Among 10 crystals of space group I4mm, the search looks for one with a mean nearest-neighbour distance of 2.2286 Å, within 0.0300 Å. Each candidate is calculated separately with PBEsol in the unnamed code.

Already known for every candidate is the mean atomic mass, listed here:

```
candidate       mean atomic mass (u)
SnP                             74.8
SnAs                            96.8
Ba3SrZr2Pb2O12                  64.4
KNaFeF4                         27.7
Zr2NbCN2                        52.6
Fe2CoNi2                        57.6
ScVCd                           69.4
SnSb                           120.2
RuWO5                           52.1
LuVAg                          111.3
```

The choice of candidate follows a trend from earlier results for crystals of space group I4mm: where the mean atomic mass is higher, the mean nearest-neighbour distance is mostly larger as well.

For SnAs, the first candidate, the result is 2.7036 Å. Since the value is above the target, a crystal with a lower mean atomic mass is chosen next. This is Fe2CoNi2, at 57.6 u, and it gives 2.3937 Å. A straight line through the last two results puts the target at a mean atomic mass of about 36.7 u. Of the remaining candidates, KNaFeF4 comes nearest, at 27.7 u, and gives 2.1177 Å. With the value too low, RuWO5 follows, with a higher mean atomic mass of 52.1 u. It yields 1.8460 Å. The rule of thumb fails for RuWO5, whose result is further from the target. Other factors besides mean atomic mass play a part, and the search continues. Since the value is below the target, a crystal with a higher mean atomic mass is chosen next. This is Zr2NbCN2, at 52.6 u, and it gives 2.2284 Å. This crystal meets the target of 2.2286 Å, found after five runs.